### Finding the biaxial strain in the (010) plane that gives RbYAl8 (C2/m) a chosen volume per atom

Using LDA in GPAW, we look for the biaxial strain in the (010) plane that brings the volume per atom of RbYAl8 (C2/m) to 20.849 Å³, within 0.020 Å³. We restrict the search to 0, +0.5, +1 and +1.5 %, since these are the only settings at which a run is possible.

At +1 %, our first run yields 20.980 Å³. The value so far is too high. Since stretching a crystal usually gives it more volume, we move to +0.5 %, which gives 20.861 Å³. We are now within the tolerance, so no further run is needed. The search takes two runs in total.